The strain along [1-100] under uniaxial stress is sought at which AlCu (WC type) has a transverse strain of 0.64 %, within 0.06 %, using calculations with AM05 in VASP. Calculations are available only at -2, -1, +1 and +2 %.

The initial run at -1 % yields 0.38 %. The value so far is too low. Since a crystal that is stretched in one direction usually shrinks across it, the next setting is -2 %, which gives 0.64 %. The result meets the target of 0.64 % within the tolerance, so the search stops here.